Among 11 crystals that contain germanium, the aim is to find one with a shear modulus of 11.58 GPa, within 2.00 GPa, calculating one candidate at a time with MACE-MPA-0 in MACE. The table below lists the volume per atom of each candidate, taken from earlier calculations.

```json
[
  {"candidate": "NiPdIr2SiGe3", "structure": "Pm", "volume per atom (Å³)": 15.12},
  {"candidate": "Ge7C", "structure": "P-43m", "volume per atom (Å³)": 19.91},
  {"candidate": "Ge2SnPb3C2", "structure": "Pmm2", "volume per atom (Å³)": 24.25},
  {"candidate": "CoNi3SiGe", "structure": "P3m1", "volume per atom (Å³)": 11.27},
  {"candidate": "CaHfRu4Ge4", "structure": "C2/m", "volume per atom (Å³)": 17.65},
  {"candidate": "ScVGe4", "structure": "F222", "volume per atom (Å³)": 16.23},
  {"candidate": "Zr2Pt2Si3Ge", "structure": "Pm", "volume per atom (Å³)": 16.59},
  {"candidate": "GeO2", "structure": "I-42d", "volume per atom (Å³)": 17.10},
  {"candidate": "Be2GeSnSb4", "structure": "I-4", "volume per atom (Å³)": 27.24},
  {"candidate": "Be2GeSnBi4", "structure": "I-4", "volume per atom (Å³)": 29.59},
  {"candidate": "Zr4Si5Ge3", "structure": "Cm", "volume per atom (Å³)": 17.19}
]
```

Among crystals that contain germanium, a larger volume per atom has mostly gone with a lower shear modulus in earlier results, and the choice of candidates follows this.

With Ge7C as the first candidate, the result is 29.01 GPa. The result is too high, so the next candidate should have a larger volume per atom: Be2GeSnSb4, at 27.24 Å³, which gives 24.69 GPa. To bring the value down, the next candidate is Be2GeSnBi4, whose volume per atom is larger at 29.59 Å³. The result is 12.56 GPa. This crystal is therefore the one that was sought.